# Search among crystals that contain barium for a set band gap

Using CP2K 2026.2 with PBEsol, candidates among 10 crystals that contain barium are calculated one by one until one has a band gap of 0.51 eV, within 0.10 eV.

Known volume per atom values for the candidates, from earlier calculations:

| candidate | volume per atom (Å³) |
|---|---|
| Ba2ZrTiS6 (Fm-3m) | 23.3 |
| BaSn3 (Cu3Au type) | 30.5 |
| Ba2TaBiO6 (P4/mmm) | 16.0 |
| BaZrAl2O6 (R32) | 11.0 |
| BaCaNb2O6 (P4mm) | 13.4 |
| Ba2Cu2O3 (C2/m) | 21.3 |
| Ba2H3NO6 (P-62m) | 13.4 |
| Ba2FePbO6 (Fm-3m) | 14.3 |
| BaSrTi2O6 (Amm2) | 12.5 |
| BaW2S6 (C2/m) | 24.8 |

For crystals that contain barium, earlier results link a larger volume per atom with a smaller band gap in most cases. Candidates are picked with this in mind. The first calculation, for Ba2H3NO6, gives 2.62 eV. To bring the value down, BaW2S6 is chosen (volume per atom 24.8 Å³, larger). Result: 0.52 eV. This crystal fits the target, and the search ends after two runs.